Setting strain along [001] under uniaxial stress to reach a chosen mean nearest-neighbour distance in TiO2 (P4_2/mnm)

For TiO2 (P4_2/mnm), the question is which strain along [001] under uniaxial stress yields a mean nearest-neighbour distance of 1.965 Å, within 0.001 Å. The answer is sought through PBE+U calculations performed with SIESTA. Results can be obtained at -2.4, -1.6, -0.8 and 0 %. Intermediate or additional settings are not available.

The first run, at 0 %, gives 1.984 Å. At this stage the result is too high. It is known that stretching a crystal usually moves its atoms apart. The search therefore moves to -0.8 %, where the value is 1.977 Å. The straight line through the previous two results meets the target at about -2.17 %. Taking the nearest available setting, -2.4 %, the value obtained is 1.965 Å. This meets the target within the tolerance. The search concludes after three runs.